# InBiSb2Te6 (R3m): adjusting pressure to reach a given lattice parameter a

I ask at which pressure the lattice parameter a of InBiSb2Te6 (R3m) reaches 4.2800 Å, within 0.0020 Å, and answer it with LDA calculations in CP2K. I can only run calculations at the following settings: 0, 0.5, 1 and 2 GPa.

At 0 GPa the result is 4.2931 Å.

The value so far is too high. Since pressure usually shortens the lattice parameters, I move to 0.5 GPa, which gives 4.2799 Å.

This result lies close enough to 4.2800 Å, and the search ends after two runs.

By interpolating between the runs I estimate that exactly 4.2800 Å is reached at about 0.496 GPa.